Calculations with MACE-MPA-0+D3(BJ) in MACE are used, one candidate at a time, to find which of 15 crystals that contain indium has a longitudinal speed of sound of 5.9 km/s to within 0.2 km/s.

For all candidates, the known mean atomic mass is given in the following table.

```
candidate,structure,mean atomic mass (u)
Ga5InAs6,P3m1,76.1
Sc2GaInO6,P-3m1,37.0
In8As5P3,P2,86.6
AlGaIn3Sb5,R3m,105.0
Y2Sc4InN7,I4mm,40.8
Zn2Al2GaInO8,C2/m,35.5
LuAl2InO6,Cm,44.0
Sr2InSbO6,P4/mmm,50.8
AlGaIn2O6,P-3m1,42.2
ScAlGaInO6,Cm,35.2
In4PN3,P-43m,66.5
Al5GaIn2O12,P1,31.3
Sc2GaInO6,P-6m2,37.0
LiInBi4Sb4Te14,P2/m,134.6
InSb,zinc blende,118.3
```

Earlier results for crystals that contain indium show that those with a higher mean atomic mass mostly have a lower longitudinal speed of sound. This guides the choice among the candidates. A first calculation for LuAl2InO6 yields 6.3 km/s. To bring the value down, the next candidate is Sr2InSbO6, whose mean atomic mass is higher at 50.8 u. The result is 5.9 km/s. This crystal is therefore the one that was sought.